Target for Sc3AlInN5 (R3m): a uniaxial stress of 2.612 GPa, within 0.600 GPa. I change the strain along [1-100] under uniaxial stress and calculate each setting with PBE in VASP. The settings open to me are -2, -1, +1 and +2 %, and nothing else.

The first run, at −1 %, gives −3.257 GPa. The current value is too low, and more stretching needs more tensile stress. That points me to +1 %, which came out at 2.998 GPa. Close enough to 2.612 GPa. Search done. I estimate by interpolation that exactly 2.612 GPa lies at about +0.88 %.